So we have 14 crystals of three elements to pick from. Target band gap: 0.5 eV, tolerance 0.1 eV. Calculations are r2SCAN+D3(BJ) in the unnamed plane-wave code, one crystal at a time. The table below shows the formation energy for each candidate. We have these from earlier calculations.

```json
[
  {"candidate": "BiAsTe3", "structure": "C2/m", "formation energy (eV/atom)": -0.09},
  {"candidate": "AlAgSe2", "structure": "P3m1", "formation energy (eV/atom)": -0.64},
  {"candidate": "LiPO2", "structure": "P3m1", "formation energy (eV/atom)": -1.53},
  {"candidate": "Zr2NbC3", "structure": "P-3m1", "formation energy (eV/atom)": -0.98},
  {"candidate": "TiMoN", "structure": "I4_1md", "formation energy (eV/atom)": -0.96},
  {"candidate": "InCuPd2", "structure": "P-6m2", "formation energy (eV/atom)": -0.16},
  {"candidate": "Se3C4N5", "structure": "P-1", "formation energy (eV/atom)": 0.46},
  {"candidate": "Al2InN3", "structure": "Cmc2_1", "formation energy (eV/atom)": -1.16},
  {"candidate": "ScTaO4", "structure": "P2/c", "formation energy (eV/atom)": -3.51},
  {"candidate": "InB2N3", "structure": "R32", "formation energy (eV/atom)": -0.26},
  {"candidate": "B2AsN", "structure": "Amm2", "formation energy (eV/atom)": 0.07},
  {"candidate": "Nb3SeS5", "structure": "R3", "formation energy (eV/atom)": -1.20},
  {"candidate": "GaAuF4", "structure": "Cmmm", "formation energy (eV/atom)": -1.96},
  {"candidate": "Sc2ZnO4", "structure": "spinel", "formation energy (eV/atom)": -3.22}
]
```

We look at earlier results for crystals of three elements. Those with a higher formation energy mostly show a smaller band gap. So we choose with that in mind.

We start with Se3C4N5. Its band gap comes out at 0.0 eV. The value is too low, so we move to a lower formation energy. We take B2AsN (0.07 eV/atom) and get 0.5 eV. Good. This is the crystal we wanted.